The objective was a minimum direct gap of 3.356 eV, within 0.060 eV, from one of 11 crystals that contain aluminium. Candidates were calculated one after another in VASP 6.6.1 with HSE06. The geometries used were taken from prior relaxations with LDA. The mean atomic mass was known for each candidate in advance:

<table>
<tr><th>candidate</th><th>structure</th><th>mean atomic mass (u)</th></tr>
<tr><td>Al3InSb4</td><td>P-4m2</td><td>85</td></tr>
<tr><td>ScAlN2</td><td>P-6m2</td><td>25</td></tr>
<tr><td>Al3As2P</td><td>Imm2</td><td>44</td></tr>
<tr><td>AlAs</td><td>wurtzite</td><td>51</td></tr>
<tr><td>AlP</td><td>wurtzite</td><td>29</td></tr>
<tr><td>Sc2AlInO6</td><td>R3</td><td>33</td></tr>
<tr><td>AlAgTe2</td><td>I-42d</td><td>98</td></tr>
<tr><td>NbAlPb2O6</td><td>Pmm2</td><td>63</td></tr>
<tr><td>Sc2AlInN4</td><td>P2/m</td><td>36</td></tr>
<tr><td>Al2SbAs</td><td>R3m</td><td>63</td></tr>
<tr><td>Al3Ga2P5</td><td>R3m</td><td>38</td></tr>
</table>

Previous results for crystals that contain aluminium had shown that a higher mean atomic mass was mostly accompanied by a smaller minimum direct gap, and the next pick was based on this.

The search started with NbAlPb2O6, which gave 2.287 eV. To bring the value up, a lower mean atomic mass was needed. Al3Ga2P5, at 38 u, was calculated and returned 2.966 eV. The value was below the target. AlP followed, with a lower mean atomic mass of 29 u, and yielded 3.323 eV. This crystal satisfied the criterion, and the search was closed.